We want the mean nearest-neighbour distance of Ti2InN (P6_3/mmc) to come to 2.3044 Å, within 0.0010 Å, by changing the strain along [0001] under uniaxial stress. Calculations with PET-OMAD-S in UPET 0.3.1 show when it does. Only the settings -1.5, 0, +1.5 and +3 % are available for runs.

Start with 0 %: the result is 2.2968 Å.

The value is too low. Since stretching a crystal usually moves its atoms apart, the next setting to try is +3 %, which gives 2.3127 Å.

From the last two runs, a linear estimate puts the target at about +1.4 %. At +1.5 %, the nearest available setting, the result is 2.3045 Å.

This is within the tolerance, so the search stops here.